## A crystal with the wanted band gap among crystals of space group R3m that contain phosphorus

Which of the 13 crystals of space group R3m that contain phosphorus has a band gap of 1.86 eV, give or take 0.07 eV? I checked one candidate at a time with r2SCAN+rVV10 calculations in VASP. For the geometries, I used structures relaxed with PBE. The mean atomic mass was already known for every candidate, as listed below.

```
candidate   mean atomic mass (u)
Ga3Sb2P5                   60.76
GaAlP2                     39.66
AlInSbP                    73.63
MgRuP2                     46.83
Al2B3P5                    24.13
AlIn3AsP3                  67.41
AlGa3InP5                  50.58
Al2In3P5                   55.33
VWPC                       69.44
Al2SbP                     51.67
In5As3P2                   86.08
AlGa4P5                    46.07
Al4InAs2P3                 46.55
```

To choose, I relied on what earlier results show for crystals of space group R3m that contain phosphorus: where the mean atomic mass is higher, the band gap is mostly smaller. Starting with Al4InAs2P3, I got a band gap of 1.59 eV. With the result too low, GaAlP2 came next because of its lower mean atomic mass (39.66 u). It gave 1.87 eV. That puts it within the tolerance, so I stopped the search with this crystal.